This section determines the pressure at which Li5BiO (F-43m) attains a lattice parameter a of 7.2587 Å, within 0.0300 Å, using PBEsol calculations carried out in ABINIT. Calculations are available at 0, 2, 4 and 8 GPa and at no other settings.

At 0 GPa, the starting point, the result is 7.8266 Å. It is known that pressure usually shortens the lattice parameters. Given a value that is too high, the search turns to 2 GPa, where the result is 7.6363 Å. The change was right in direction but too small. A run at 4 GPa, further along, yields 7.4909 Å. Drawing a straight line through the two latest points, one expects the target at roughly 7.2 GPa. At 8 GPa, the nearest setting available, the calculation gives 7.2727 Å. That is close enough to the target of 7.2587 Å, so no further run is needed.